Locating a specified volume per atom among crystals of three elements

Candidates: 12 crystals of three elements. The volume per atom of each is calculated in turn with vdW-DF in SIESTA until one reaches 11.70 Å³ within 0.20 Å³.

Each candidate's mean atomic mass is available in advance, as listed:

| candidate | mean atomic mass (u) |
|---|---|
| CaMoO3 (cubic perovskite) | 37 |
| Al3InO6 (R3) | 29 |
| LaGaO3 (I4/mcm) | 51 |
| TiTaO4 (Pmn2_1) | 49 |
| PbZrO3 (cubic perovskite) | 69 |
| GaInN2 (P3m1) | 53 |
| WMoO6 (P4mm) | 47 |
| LiV2O4 (P2/m) | 25 |
| LiV2O4 (spinel) | 25 |
| WSi2C3 (P3m1) | 46 |
| ZrPb2O4 (I4/mmm) | 81 |
| YTaO4 (C2/c) | 56 |

Within crystals of three elements, earlier results link a higher mean atomic mass to a larger volume per atom in most cases. The selection relies on this.

Starting with GaInN2, the calculated volume per atom is 14.69 Å³.

The result is above the target, so the next candidate has a lower mean atomic mass: LiV2O4 (P2/m), at 25 u. It gives 10.75 Å³.

Joining the last two results by a straight line gives a mean atomic mass of roughly 32 u for the target. The closest candidate left is Al3InO6, with 29 u. It gives 10.04 Å³.

The result for Al3InO6 moved away from the target, contrary to the rule of thumb. The mean atomic mass is therefore not the only factor. The search continues. To raise the value, a crystal with a higher mean atomic mass is taken: WSi2C3, at 46 u. Its result is 11.72 Å³.

The target of 11.70 Å³ is met by this crystal, and the search stops here.